Target: a mean nearest-neighbour distance of 3.3780 Å for NaYBi6 (P4/mmm), within 0.0050 Å. The setting varied is biaxial strain in the (001) plane, and each run uses PBEsol in VASP 6.6.1. Runs can be performed only at -3, -2, -1 and 0 %.

The search starts at 0 %, which gives 3.4125 Å.

So far the value is too high. It is known that stretching a crystal usually moves its atoms apart. Accordingly, -1 % is tried next and gives 3.3784 Å. That meets the target of 3.3780 Å within the tolerance, and the search stops after two runs.